A survey of crystals that contain aluminium for a chosen maximum zone-centre phonon frequency without LO shift

Calculations with the unnamed code at the r2SCAN+rVV10 level are applied to 12 crystals that contain aluminium, one at a time, to find a crystal whose maximum zone-centre phonon frequency without LO shift is 421 cm⁻¹ within 20 cm⁻¹. The volume per atom of each candidate is known from earlier calculations and is listed in the following table.

```json
[
  {"candidate": "AlSiTe3", "structure": "P-31m", "volume per atom (Å³)": 29.164},
  {"candidate": "RbKAl2F8", "structure": "Cmmm", "volume per atom (Å³)": 13.085},
  {"candidate": "HfAl2SnO6", "structure": "P4/mmm", "volume per atom (Å³)": 9.952},
  {"candidate": "Ca4TaNbAl2O12", "structure": "I4/mmm", "volume per atom (Å³)": 11.458},
  {"candidate": "AlRh", "structure": "CsCl type", "volume per atom (Å³)": 13.112},
  {"candidate": "NbAlO4", "structure": "Pbcn", "volume per atom (Å³)": 9.979},
  {"candidate": "RbKAl2H8", "structure": "Cmmm", "volume per atom (Å³)": 11.838},
  {"candidate": "AlInCu2O4", "structure": "P-3m1", "volume per atom (Å³)": 11.642},
  {"candidate": "Ba2TaAlO6", "structure": "Fm-3m", "volume per atom (Å³)": 12.563},
  {"candidate": "Al3As2P", "structure": "Imm2", "volume per atom (Å³)": 21.927},
  {"candidate": "MgHfAl2O6", "structure": "P4/mmm", "volume per atom (Å³)": 9.386},
  {"candidate": "Al4Se3S", "structure": "P3m1", "volume per atom (Å³)": 24.211}
]
```

The choice of candidates was guided by earlier results for crystals that contain aluminium, in which a larger volume per atom is mostly accompanied by a lower maximum zone-centre phonon frequency without LO shift.

The search starts with Ba2TaAlO6, for which the calculation gives 791 cm⁻¹. The value lies above the target, which points to a candidate whose volume per atom is larger. For Al3As2P, with 21.927 Å³, the result is 425 cm⁻¹. As this result meets the target within the tolerance, this crystal is the one being looked for, and the search was complete after two runs.